Among 14 crystals of space group Pmmm, we search for one with a volume per atom of 10.850 Å³ within 0.500 Å³, calculating each candidate separately with PBEsol in VASP 6.6.1.

For every candidate, the mean atomic mass is known in advance:

| candidate | mean atomic mass (u) |
|---|---|
| TiCo2RuSi8 | 40.96 |
| ErZrC4 | 51.09 |
| FeCoPdIr | 103.35 |
| Ta2ZnSi | 113.84 |
| CsRbO2 | 62.59 |
| MnMoB4 | 32.35 |
| Ge3SnO8 | 38.72 |
| YAl2InN4 | 39.21 |
| CaCuTeO | 61.81 |
| Al6PtIr2 | 82.38 |
| TiNb2VO8 | 34.38 |
| ZrVSi2 | 49.58 |
| CsKCa2Sb2 | 82.61 |
| FePdPt2 | 138.11 |

To guide the choice, we use a trend from earlier results for crystals of space group Pmmm: those with a higher mean atomic mass mostly have a larger volume per atom. For ZrVSi2, the first candidate, the result is 15.065 Å³. To bring the value down, TiNb2VO8 is calculated (mean atomic mass 34.38 u, lower): 10.939 Å³. That result matches the target of 10.850 Å³, and the search stops after two runs.